Target: a mean nearest-neighbour distance of 1.882 Å for GaAlN2 (P-4m2), within 0.002 Å. Setting varied: thickness of a film with (100) faces. Method: PBEsol in Quantum ESPRESSO 7.5. Only the settings 4.7, 7.9, 11 and 14.1 Å can be used here, so any value in between has to be judged from these runs.

We start at 7.9 Å. This gives 1.872 Å. The value is below the target. With only one point we cannot tell the direction, so we try 14.1 Å, which gives 1.888 Å. The runs at 7.9 Å and 14.1 Å fall on either side of the target. The next run, at 11 Å between them, yields 1.881 Å. This falls inside the tolerance, so no further runs are needed. In total the search took three runs.

All of the runs discussed so far are summarised below, in the order in which they were performed.

| thickness (Å) | mean nearest-neighbour distance (Å) |
|---|---|
| 7.9 | 1.872 |
| 14.1 | 1.888 |
| 11 | 1.881 |